The question: which of 9 crystals of four elements has a mean nearest-neighbour distance of 2.477 Å, within 0.020 Å? The mean nearest-neighbour distance is calculated with r2SCAN+D3(BJ) in the unnamed code, one candidate at a time. For each candidate, the mean atomic mass is already known:

| candidate | structure | mean atomic mass (u) |
|---|---|---|
| WMo2Te3Se3 | Cm | 111 |
| NbWSeS3 | Cm | 75 |
| WMo3Se4S4 | Cm | 76 |
| Sc4Se2SO3 | C2 | 42 |
| W2Mo3Se7S3 | Cm | 87 |
| GaTlTeSe | P-6m2 | 120 |
| GaB5P3N3 | Amm2 | 22 |
| La2MgGeO6 | R-3 | 47 |
| In3SbAsP | Pmm2 | 95 |

Earlier results for crystals of four elements show a trend. Those with a higher mean atomic mass mostly have a larger mean nearest-neighbour distance. We use this to guide the choice.

We calculate NbWSeS3 first. Its mean nearest-neighbour distance is 2.437 Å. Below the target, so we move to a higher mean atomic mass. WMo3Se4S4 (76 u) yields 2.439 Å. The result is too low. W2Mo3Se7S3 has a higher mean atomic mass, namely 87 u. It comes out at 2.465 Å. This is the crystal we wanted. No further candidates are needed.